Tuning the mean nearest-neighbour distance of AlInO3 (R3c) by biaxial strain in the (10-10) plane

My aim in this section is to find the biaxial strain in the (10-10) plane at which AlInO3 (R3c) attains a mean nearest-neighbour distance of 1.924 Å, to within 0.001 Å. The calculations were done with LDA, using CP2K. The available data are limited to the settings -0.5, 0, +0.5 and +1 %.

A first calculation at 0 % yields 1.920 Å. The value so far is too low. Since stretching a crystal usually moves its atoms apart, I move to +0.5 %, which gives 1.922 Å. A straight line through the last two runs reaches the target at about +1.00 %. The nearest available setting is +1 %, and there I obtain 1.925 Å. This meets the target of 1.924 Å within the tolerance, which concludes the search.